# Screening crystals of three elements for a target elastic constant C33

Among 14 crystals of three elements, one with an elastic constant C33 of 128.35 GPa, within 7.00 GPa, is sought. Calculations with SevenNet-l3i5 in SevenNet are run one candidate at a time. The volume per atom of every candidate is known from earlier calculations. We list them below.

| candidate | structure | volume per atom (Å³) |
|---|---|---|
| AgRu3Si2 | P6/mmm | 15.9 |
| RbS3Cl | R3m | 32.2 |
| LaScO3 | R32 | 14.6 |
| Sc4Se3O3 | R32 | 17.5 |
| CoNi2Pt12 | I4/m | 14.8 |
| Hf2SN2 | P6_3/mmc | 14.3 |
| In2SbP | P-4m2 | 31.4 |
| LaRu3Pb2 | P6/mmm | 21.5 |
| ZrAl6W | P4/mmm | 16.2 |
| Ga3AsP2 | P3m1 | 21.7 |
| In5As4P | R3m | 29.0 |
| ZnCuO2 | P-4m2 | 12.1 |
| CdPbP2 | P-4m2 | 28.4 |
| BaSc4Si3 | P4/mmm | 24.2 |

We choose candidates using a trend in earlier results for crystals of three elements. In these, the elastic constant C33 is mostly lower when the volume per atom is larger. BaSc4Si3 is the first candidate. It gives 94.63 GPa. The result is below the target. The next choice is LaRu3Pb2, with a smaller volume per atom of 21.5 Å³. It gives 184.78 GPa. By a linear estimate, the target needs a volume per atom of about 23.2 Å³. Among the remaining crystals, Ga3AsP2 is closest at 21.7 Å³. Its result is 127.08 GPa. The value fits the target within the tolerance. The search ends after three runs.